Which of 13 chlorine-doped crystals has a change in volume per atom of 2.42 %, within 0.10 %? The change in volume per atom is calculated with PBEsol in Quantum ESPRESSO 7.5 for one candidate at a time.

For each candidate the distance to the site's neighbours is already known from earlier work of this kind and appears in the table that follows.

```
candidate	crystal structure	defect	mean distance to neighbours (Å)
Zn3Hg3Se2S4	P3m1	Cl-doped, cell of 36 atoms	2.858
Cd2TeSe	P3m1	Cl-doped, cell of 36 atoms	2.852
RhIr3O8	Cmmm	Cl-doped, cell of 24 atoms	2.194
Rb2SiF6	Fm-3m	Cl-doped, cell of 36 atoms	2.255
TiIrO4	Cmmm	Cl-doped, cell of 24 atoms	2.344
NbN	WC type	Cl-doped, cell of 36 atoms	2.335
WC	WC type	Cl-doped, cell of 36 atoms	2.303
LiBr	rock salt	Cl-doped, cell of 32 atoms	2.617
VO2	P4_2/mnm	Cl-doped, cell of 24 atoms	2.333
Nb2Cr2CN	P4mm	Cl-doped, cell of 24 atoms	2.352
BiSbO4	Cmmm	Cl-doped, cell of 24 atoms	2.528
Cd2HgSe3	I-4m2	Cl-doped, cell of 30 atoms	2.792
Ga3PO7	R3m	Cl-doped, cell of 33 atoms	2.059
```

For chlorine-doped crystals, previous results indicate that the change in volume per atom is mostly smaller where the distance to the site's neighbours is larger. The search uses this to select candidates. First, Cl-doped RhIr3O8 is calculated. Its change in volume per atom comes out as 3.75 %. The result is too high. The next candidate therefore has a larger distance to the site's neighbours: Cl-doped TiIrO4, at 2.344 Å, which gives 3.07 %. A straight line through the last two results puts the target at a distance to the site's neighbours of about 2.487 Å. Among the crystals left, Cl-doped BiSbO4 comes nearest, with 2.528 Å, and it gives 2.42 %. With this result the search is complete after three runs, and this crystal is the one sought.